The biaxial strain in the (001) plane at which Sr2HfTiO6 (Amm2) has a minimum direct gap of 2.90 eV (tolerance 0.02 eV) is determined from a series of PBEsol calculations with the unnamed code. Calculations are available only at -1.5, 0, +1.5 and +3 %.

The first run, at 0 %, gives 3.00 eV. Above target, direction unknown. A second run at +1.5 % gives 2.96 eV.

A straight line through the last two runs reaches the target at about +3.8 %. The nearest available setting is +3 %, which gives 2.87 eV. Neither +1.5 % nor +3 % gives a result within the tolerance, although the target 2.90 eV lies between their results and no setting lies between them. The better of the two is +3 %, at 2.87 eV. The linear estimate for the target is about +2.5 %.

Complete list of runs, in order of execution:

```
strain (%)	minimum direct gap (eV)
0	3.00
1.5	2.96
3	2.87
```